For Al3AsP2 (P3m1), we look for the biaxial strain in the (0001) plane at which the minimum direct gap comes to 2.13 eV, within 0.02 eV. Each run is a calculation with PBE in Quantum ESPRESSO. Calculations are available only at the following settings: 0, +0.8, +1.6 and +2.4 %.

Our starting point is 0 %, which gives 2.30 eV. Since the first run already sat at one end of the range of settings and its value was too high, the remaining candidates all lie on one side of it. Of these, +0.8 % comes next, and it gives 2.21 eV. A straight line through the last two runs reaches the target at about +1.51 %. The nearest available setting is +1.6 %, which gives 2.12 eV. This lies close enough to the target, and we stop here.